### Choice of the biaxial strain in the (0001) plane for a wanted in-plane stress in TiCrC2 (R-3m)

The biaxial strain in the (0001) plane is sought at which the in-plane stress of TiCrC2 (R-3m) reaches 9.2 GPa, within 1.0 GPa. This is answered by calculations with PBEsol in VASP. Runs are possible only at -1.6, -0.8, +0.8 and +1.6 %.

The first run is made at −1.6 %. It gives −10.8 GPa. −0.8 % is chosen next. The reason is that the current value is too low and more stretching needs more tensile stress. The run at −0.8 % gives −5.2 GPa. By a linear estimate, about +1.26 % is needed. This is rounded to +1.6 %. There, 9.5 GPa is obtained. With this, the tolerance is met after three runs. No further runs are made.